The question for this part of the work was which of 14 crystals that contain gallium reaches a mean nearest-neighbour distance of 1.85 Å, within 0.04 Å. We answered it with r2SCAN+rVV10 calculations in VASP, one candidate after another.

For each candidate we already had the mean atomic mass, as shown in the following table.

| candidate | mean atomic mass (u) |
|---|---|
| GaB2PN2 (I-4m2) | 25 |
| GaBSb2 (P-6m2) | 81 |
| Sc2GaInN4 (Cmmm) | 41 |
| GaBPN (Pmm2) | 31 |
| GaAlSb2 (P-4m2) | 85 |
| GaB3As2N2 (P3m1) | 35 |
| AlGa2As3 (P3m1) | 65 |
| GaAsTeSe2 (R3m) | 86 |
| GaAs (wurtzite) | 72 |
| AlGa2B3P3N3 (P-62m) | 28 |
| Ga2In2SbAs3 (P3m1) | 89 |
| ScGaS3 (P3m1) | 42 |
| Ga2In3Sb4As (R3m) | 105 |
| LaGa2Pt3 (P6/mmm) | 144 |

Earlier results for crystals that contain gallium show that those with a higher mean atomic mass mostly also have a larger mean nearest-neighbour distance, and this was used to guide the choice of candidates.

1. Our starting point was ScGaS3, for which the calculation gave 2.35 Å.
2. That was higher than wanted, so the search continued with GaB2PN2, which has a lower mean atomic mass at 25 u. Its result was 1.78 Å.
3. Drawing a straight line through the two most recent results points to a mean atomic mass of roughly 27 u. Among the candidates left, AlGa2B3P3N3 lies closest, at 28 u, and its calculation returned 1.83 Å.

This is the crystal that was sought, so the search ended here after three runs.